Search among crystals of space group R-3m for a prescribed band gap

Which of 11 crystals of space group R-3m has a band gap of 1.391 eV within 0.200 eV? To answer this, the band gap was calculated candidate by candidate using mBJ in VASP 6.6.1. Structural relaxation was carried out beforehand with PBEsol.

The following table lists the known mean atomic mass of each candidate.

\begin{tabular}{lr}
\hline
candidate & mean atomic mass (u) \\
\hline
LaOF & 58.0 \\
GaAlN2 & 31.2 \\
MgGeN2 & 31.2 \\
MgNiO2 & 28.7 \\
HfGe5N8 & 46.7 \\
Pb2SeS & 131.4 \\
Mg3ZnSi2O8 & 23.0 \\
InAgO2 & 63.7 \\
NaRhO2 & 39.5 \\
Sc3Zn2AlO8 & 30.0 \\
LiInO2 & 38.4 \\
\hline
\end{tabular}

Earlier results for crystals of space group R-3m show that those with a higher mean atomic mass mostly have a smaller band gap. This trend guided the choice of candidates. The search starts with MgNiO2, which gives 4.924 eV. The value lies above the target. InAgO2, whose mean atomic mass is higher at 63.7 u, was calculated next and gives 1.348 eV. The result matches the target of 1.391 eV within the tolerance, so this is the crystal sought.